We searched 12 crystals of space group P-3m1 for a crystal whose refractive index equals 2.70 to within 0.03, calculating one candidate at a time with PBEsol in VASP 6.6.1.

The minimum direct gap of each candidate, known from earlier calculations, is listed below.

\begin{tabular}{lr}
\hline
candidate & minimum direct gap (eV) \\
\hline
KAgBr2 & 2.2 \\
Sc2Ga3InN6 & 1.7 \\
LaScO3 & 2.9 \\
Cs3P2Cl9 & 2.0 \\
YGa2InO6 & 2.2 \\
La2S3 & 2.1 \\
Ba3ZrTi2O9 & 2.3 \\
Be2CdN2 & 1.6 \\
Al2InN3 & 2.9 \\
Cs2MgCdBr6 & 3.2 \\
Ca3P2 & 1.7 \\
Ba3SrTa2O9 & 3.5 \\
\hline
\end{tabular}

Among crystals of space group P-3m1, earlier results showed that the refractive index was mostly lower where the minimum direct gap was larger, and candidates were chosen accordingly.

For YGa2InO6, the first crystal calculated, the result was 2.11.

The result was too low, so a crystal with a smaller minimum direct gap was chosen next: Be2CdN2, with a minimum direct gap of 1.6 eV. It gave 2.74.

The result was too high, so a crystal with a larger minimum direct gap was chosen next: Sc2Ga3InN6, with a minimum direct gap of 1.7 eV. It gave 3.03.

The result of Sc2Ga3InN6 did not follow the expected trend and moved away from the target. This indicated that the minimum direct gap did not account for everything, and the search proceeded. Since the value exceeded the target, the next candidate had a larger minimum direct gap. This was La2S3 (2.1 eV), which gave 2.70.

This matched the target of 2.70 within the tolerance, so this crystal was the one being looked for.